Calculations with PBEsol in VASP 6.6.1 were run to find the pressure that brought the mean nearest-neighbour distance of La3Sc2N5 (C2/m) to 2.3300 Å within 0.0008 Å. No runs could be made outside the settings 0, 1.5, 3 and 6 GPa.

Run one was done at 0 GPa and gave 2.3376 Å. Because pressure usually brings the atoms closer together, and because the value so far was too high, the search continued with 1.5 GPa. This run gave 2.3338 Å. A linear estimate from the last two results put the target at about 3.0 GPa. The run was made at 3 GPa, the closest setting, and gave 2.3298 Å. That value lay within the tolerance, and the search was closed.